Search among crystals that contain bismuth for a prescribed effective hole mass

Among 10 crystals that contain bismuth, one with an effective hole mass of 0.269 mₑ, within 0.030 mₑ, is sought. The effective hole mass is calculated for one candidate at a time at the r2SCAN+D4 level with VASP. For each candidate, the band gap obtained in earlier calculations is summarised in the table below.

| candidate | structure | band gap (eV) |
|---|---|---|
| Bi4SeS3Cl4 | Pm | 2.13 |
| BiI | C2/m | 0.98 |
| Zn3Bi2S2Cl8 | C2/m | 3.04 |
| BiSbSe3 | R3m | 0.43 |
| Bi4Te4SeS | P2/m | 0.61 |
| InBiTe3 | R3m | 0.37 |
| InBiS3 | R3m | 1.51 |
| BiSbTe3 | P2/m | 0.51 |
| BiSb3Te6 | Pm | 0.43 |
| InBiSe3 | R3m | 1.07 |

Earlier results for crystals that contain bismuth show that a larger band gap mostly goes with a larger effective hole mass, and this trend is used to guide the choice of candidates.

The search begins with BiI, for which an effective hole mass of 0.529 mₑ is calculated. The value exceeds the target, so a candidate with a smaller band gap is chosen. For BiSbSe3 (0.43 eV), 0.288 mₑ is obtained. The target of 0.269 mₑ is thus met by this crystal, and no further candidates were examined.